## Pressure as a control on the band gap of ZrCdAu6Se6 (R3)

We sought the pressure at which the band gap of ZrCdAu6Se6 (R3) reached 0.237 eV to within 0.030 eV, using MS2 calculations in GPAW 26.7.0. The structures had been relaxed beforehand with PBEsol. The available runs covered 0, 2, 4 and 6 GPa and no other settings.

A first run at 0 GPa gave 0.579 eV. Because the first run, at an extreme setting, already gave a value that was too high, the search could only move in one direction. 4 GPa came next and gave 0.249 eV. This met the target of 0.237 eV within the tolerance after two runs in total.